# Pressure required for a target lattice parameter a in TiWO4 (Cmmm)

The aim is to find the pressure at which the lattice parameter a of TiWO4 (Cmmm) reaches 6.6089 Å, within 0.0030 Å. This is determined from PET-OMAD-S calculations in UPET 0.3.1. The available settings are limited to 0, 2, 4, 6 and 8 GPa.

At 0 GPa, the first calculation gives 6.6422 Å. The last result is too high. Given that pressure usually shortens the lattice parameters, the search moves to 2 GPa. This setting yields 6.6257 Å. The last two runs define a straight line that meets the target at about 4.0 GPa. Running at the nearest available setting, 4 GPa, gives 6.6097 Å. The value falls inside the tolerance, which ends the search.